Among 14 crystals of space group R3, the aim is to find a crystal with a formation energy of -0.82 eV/atom, within 0.10 eV/atom. Each candidate is calculated in turn, using PBE in GPAW 26.7.0.

The following table gives the mean nearest-neighbour distance of the candidates, taken from calculations made earlier.

```
candidate   mean nearest-neighbour distance (Å)
AlFeBiAsO6                               1.8968
Fe4TeS7                                  2.2683
Ru4SiPb3                                 2.5328
Al4Co3Ni                                 2.3966
Cu3PO4F3                                 1.7377
Zn2SiSnO6                                1.8884
SiGe4Sn3                                 2.5567
Li2NbSbS6                                2.4181
ScAlBi2O6                                2.0344
Zr3Ge3N8                                 1.9177
MnBiO3                                   2.0360
LuAl2BiO6                                1.9897
Ti3V3GaGe                                2.5233
Li2TiWO6                                 1.9051
```

Since, among crystals of space group R3, the formation energy has mostly been higher where the mean nearest-neighbour distance is larger, the workflow takes this into account when choosing the next candidate.

The first calculation, for AlFeBiAsO6, yields -1.52 eV/atom. Since the result lies below the target, a crystal with a larger mean nearest-neighbour distance is taken next: MnBiO3, at 2.0360 Å, which gives -1.36 eV/atom. Following a straight line through the previous two results, the target should lie at a mean nearest-neighbour distance near 2.5058 Å. Of the crystals not yet calculated, Ti3V3GaGe (2.5233 Å) is closest, giving -0.27 eV/atom. Drawing a straight line through the two most recent results places the target near a mean nearest-neighbour distance of 2.2774 Å. The nearest remaining crystal is Fe4TeS7, at 2.2683 Å, which yields -0.40 eV/atom. With the results in hand, the search comes to an end without a crystal that fits. Both the guiding rule and the values so far indicate a mean nearest-neighbour distance between 2.0360 Å and 2.2683 Å for the wanted crystal, but the untried candidates all fall outside that range. The best approach to -0.82 eV/atom was Fe4TeS7's, at -0.40 eV/atom.